This search goes through 13 crystals that contain nitrogen to find an effective hole mass of 1.1 mₑ, within 0.1 mₑ. One candidate is calculated at a time, using r2SCAN in VASP 6.6.1. The table below gives the band gap of every candidate, taken from earlier calculations.

```
candidate          band gap (eV)
ZrBN2Cl (I-4m2)              3.0
ScIn2N3 (P3m1)               1.0
YSc2InN4 (P4/mmm)            0.7
ZrPbN2 (R-3m)                0.3
Mg3Al2N4 (C2/c)              3.5
CaSiN2 (I-42d)               4.5
YAl3N4 (P-43m)               3.0
MgGeN2 (Pna2_1)              3.3
Y6ScGaN8 (P2/m)              0.8
Al2PN (Pmc2_1)               1.0
In5BN6 (P31m)                0.4
YSc2N3 (P2_1/m)              0.4
ZnSiN2 (Pna2_1)              3.9
```

Among crystals that contain nitrogen, a larger band gap mostly goes with a larger effective hole mass, according to earlier results. The search uses this as a guide.

The first candidate is ZrPbN2. Its effective hole mass comes out as 0.3 mₑ. Since the value is too low, MgGeN2 is chosen next for its larger band gap, 3.3 eV. It gives 0.6 mₑ. The result is below the target. A crystal with a larger band gap is next, CaSiN2 at 4.5 eV, and it gives 1.3 mₑ. A straight line through the last two results reaches the target at a band gap near 4.2 eV. Next is ZnSiN2, closest at 3.9 eV, which gives 1.2 mₑ. That settles it: this is the crystal that was looked for.